Matching a wanted ionisation energy within a set of films with (100) faces

Which of 11 films with (100) faces has an ionisation energy of 6.837 eV, within 0.090 eV? We calculate the ionisation energy for one candidate at a time, with TPSS in VASP. The crystal structures were relaxed beforehand with PBE.

Earlier calculations give the band gap of each candidate. The table below lists them.

| candidate | crystal structure | film | band gap (eV) |
|---|---|---|---|
| Mg5TeSe3S(100) | Imm2 | 6.4 Å | 2.22 |
| SiSn(100) | Pmma | 10.5 Å, H-capped | 0.94 |
| TiBrCl(100) | P4/nmm | 11.5 Å | 1.02 |
| SiGe(100) | Pmma | 15.8 Å, H-capped | 0.86 |
| GaAlN2(100) | – | 10 Å, Al at the surface | 2.40 |
| Ga4SbAsP2(100) | – | 8 Å, Sb at the surface | 1.46 |
| Ta2Nb3N5(100) | C2 | 5.2 Å | 0.15 |
| Al2O3(100) | C2/m | 17.4 Å | 4.34 |
| SrSnN2(100) | P4/nmm | 8.0 Å | 0.25 |
| ZnHg2Te3(100) | Imm2 | 9.1 Å | 0.95 |
| Li3PSe4(100) | I-42m | 14.9 Å | 1.47 |

Earlier results for films with (100) faces show a pattern. Those with a larger band gap mostly have a higher ionisation energy. We use this to choose the next candidate.

We begin with SiGe(100) and obtain 4.518 eV. This lies below the target. So we move to a larger band gap. Al2O3(100) has 4.34 eV and gives 6.853 eV. It is within the tolerance, so the search ends with this crystal.